Finding the right minimum optical phonon frequency among crystals that contain zinc

Which of 12 crystals that contain zinc has a minimum optical phonon frequency of 133 cm⁻¹, within 4 cm⁻¹? We calculate the minimum optical phonon frequency with r2SCAN+D3(BJ)-ATM in the unnamed code, one candidate at a time. Here is the mean atomic mass of each candidate. These values are already known.

| candidate | structure | mean atomic mass (u) |
|---|---|---|
| Zn2CdTe3 | I-4m2 | 104.3 |
| ZnAlNO | Pmc2_1 | 30.6 |
| MgZnO2 | R3m | 30.4 |
| Zn2SeS | P3m1 | 60.4 |
| Zn3CdS4 | P-43m | 54.6 |
| ZnCdC2O6 | R-3 | 29.8 |
| ZnSnO3 | R3c | 46.4 |
| ZnGa2O4 | spinel | 38.4 |
| Mg3ZnTe4 | P-43m | 81.1 |
| TiZnO3 | R-3 | 32.2 |
| MgZn3Se4 | P3m1 | 67.0 |
| MgZn2Cd3O6 | P31m | 49.0 |

To choose, we use what earlier results show for crystals that contain zinc. Those with a higher mean atomic mass mostly have a lower minimum optical phonon frequency.

First up is Mg3ZnTe4, with a minimum optical phonon frequency of 56 cm⁻¹. We are below the target. So we look for a lower mean atomic mass. TiZnO3, at 32.2 u, gives 141 cm⁻¹. A straight line through the last two results puts the target at a mean atomic mass of about 36.8 u. Of the crystals left, ZnGa2O4 comes nearest, at 38.4 u. It gives 134 cm⁻¹. This is the crystal we were looking for.